### Search over biaxial strain in the (0001) plane for a target volume per atom of ZnS (P3m1)

The target was a volume per atom of 19.5 Å³, within 0.1 Å³, for ZnS (P3m1), to be reached by choosing the biaxial strain in the (0001) plane. The calculations were done with PET-OMat-S in UPET. No runs were possible at settings other than -2.4, -1.2, 0, +1.2 and +2.4 %.

The starting point was +1.2 %, where the value came out as 20.6 Å³. The value so far was too high. Since stretching a crystal usually gives it more volume, the next run used -1.2 %, which gave 19.9 Å³.

A linear estimate from the last two runs put the target at about -2.6 %, so the next run was at -2.4 %, the closest setting available. It gave 19.5 Å³. This met the target within the tolerance. In all, three runs were made.